The aim is to find the shear strain between [1-100] and [0001] at which the Fermi velocity of CrTe (NiAs type) reaches 3.725 ×10⁵ m/s, within 0.004 ×10⁵ m/s. This is determined by calculations with PBE in GPAW 26.7.0. Runs are restricted to the settings 0, +1.8, +3.6 and +5.4 %.

The initial run is made at 0 % and gives 3.750 ×10⁵ m/s. At the limit of the range the value obtained was higher than required. The search therefore moves inward to +3.6 %, for which the calculation gives 3.698 ×10⁵ m/s. Drawing a straight line through the two latest results gives about +1.7 % for the target. The run is made at +1.8 %, the nearest available setting, and yields 3.726 ×10⁵ m/s. This satisfies the tolerance. In total the search comprised three runs.